ZrHf2TiN4 (P2/m): mean nearest-neighbour distance against biaxial strain in the (100) plane

Task: find the biaxial strain in the (100) plane at which the mean nearest-neighbour distance of ZrHf2TiN4 (P2/m) reaches 2.2186 Å, within 0.0020 Å. Calculations with MACE-MPA-0 in MACE 0.3.16. Runs are available only at -2, -1, 0, +1 and +2 %.

First run at +1 % gives 2.2398 Å. Because stretching a crystal usually moves its atoms apart, a value that is too high calls for a step toward 0 %. Run at 0 %: 2.2319 Å. From a linear fit to the last two runs, target near -1.7 %. Closest setting -2 % gives 2.2178 Å. That meets the tolerance. No further runs needed.